At which biaxial strain in the (10-10) plane does the strain normal to the plane of BaTiO3 (R3m) reach 1.926 %, within 0.200 %? We answer this with CHGNet 0.3.0+D3(BJ) calculations in the chgnet package. Only a fixed set of settings can be used. These are -1.6, -0.8, +0.8 and +1.6 %.

We begin with -0.8 % and obtain 1.272 %.

With the value too low, and knowing that a crystal that is stretched in a plane usually gets thinner across it, we choose -1.6 %. This run gives 2.043 %. The value matches 1.926 % within the tolerance, and no further run is needed.